At which share of Te replaced by Se does the density of ZnCdTe2 (R3m) reach 5.70 g/cm³, within 0.01 g/cm³? LDA calculations in VASP answer this. The accessible settings are limited to 0, 25, 50, 75 and 100 %.

Run one, at 0 %: 5.96 g/cm³. Starting from an end of the range gave a value that was too high. All remaining settings lie on one side, and 25 % is next. The result is 5.90 g/cm³. The direction was right, the step too small. At 75 %, further along, the value is 5.78 g/cm³. The last step went the right way but not far enough. The next run, further on at 100 %, gives 5.69 g/cm³. This is within the tolerance, so the search ends.